A series of PBE calculations in SIESTA 5.4.2 was undertaken to establish the thickness of a film with (11-20) faces at which the band gap of ZrSiC2 (R3m) lies within 0.01 eV of 0.74 eV. Runs are possible at 5, 6.6, 8.3 and 9.9 Å and at no other settings.

The initial run was made at 5 Å and produced 0.00 eV. The starting setting was the most extreme one available. Its value fell short of the target. Settings on the far side do not exist, so the search moved the other way. With 8.3 Å, the value is 0.72 eV.

The last step went in the right direction but not far enough, so the next run was made further on, at 9.9 Å. It gave 0.75 eV. This value agrees with the target of 0.74 eV within the tolerance, and the search ends here.